We seek the biaxial strain in the (0001) plane for which the calculated density of TaW2N3 (P-6m2) equals 16.291 g/cm³ within 0.040 g/cm³. All runs use PET-OMAD-S in UPET. Only the settings -2, -1, 0, +1 and +2 % can be computed.

We begin at +2 %, which yields 15.525 g/cm³. Result so far: too low. Physical basis for the next step: stretching a crystal usually lowers its density. Next setting: 0 %, giving 15.892 g/cm³. From a linear estimate based on the last two runs, the target should be reached at roughly -2.2 %. The nearest available setting is -2 %, so the next run is made there. It gives 16.275 g/cm³. Since this value is within the tolerance, no further run is needed. In total, the search took three runs.